### The biaxial strain in the (001) plane at which AlGaAsP (Pmm2) reaches a target mean nearest-neighbour distance

We look for the biaxial strain in the (001) plane that brings the mean nearest-neighbour distance of AlGaAsP (Pmm2) to 2.4178 Å within 0.0006 Å, using GFN1-xTB in tblite 0.8.0. The set of possible settings consists of -0.5, 0, +0.5 and +1 % and nothing in between.

At 0 %, the first calculation yields 2.4099 Å.

We know that stretching a crystal usually moves its atoms apart. With the current value too low, this points to +0.5 %, which yields 2.4139 Å.

Through the last two results, a straight line hits the target near +0.99 %. At +1 %, the nearest setting we can use, we get 2.4179 Å.

With this run the target 2.4178 Å is met within the tolerance. The search is complete after three runs.

Below, the runs appear in the order in which we perform them.

```json
[
  {"strain (%)": 0, "mean nearest-neighbour distance (Å)": 2.4099},
  {"strain (%)": 0.5, "mean nearest-neighbour distance (Å)": 2.4139},
  {"strain (%)": 1, "mean nearest-neighbour distance (Å)": 2.4179}
]
```